**Screening crystals of space group P-3m1 for a set value of density**

This search runs through 12 crystals of space group P-3m1 to find a density of 4.8 g/cm³, allowing 0.1 g/cm³. Calculations with r2SCAN+rVV10 in VASP 6.6.1 are done for one crystal at a time.

Listed below is the mean atomic mass, already available, for each candidate.

```
candidate,mean atomic mass (u)
Y2Ge2Te5,106.8
CdH2O2,29.3
CoNi2Si6,38.3
BeS,20.5
GePbC,97.3
GeSeS,61.2
BeTe,68.3
BTe,69.2
Ge2Sb2Se5,87.1
BeSe,44.0
TiSeS,53.0
Ga2Fe2Se5,71.8
```

Among crystals of space group P-3m1, a higher mean atomic mass has mostly gone with a higher density in earlier results. The choice of candidates follows this.

The first candidate is Y2Ge2Te5. Its density comes out as 5.7 g/cm³. To bring the value down, a candidate with a lower mean atomic mass is taken: Ge2Sb2Se5, at 87.1 u. The result is 5.8 g/cm³. The result for Ge2Sb2Se5 moved away from the target, against the rule of thumb. The mean atomic mass is evidently not all that counts. The search continues. Since the value is too high, the search moves to a lower mean atomic mass. BeTe, with 68.3 u, gives 4.8 g/cm³. This is the crystal sought. The search ends after three runs.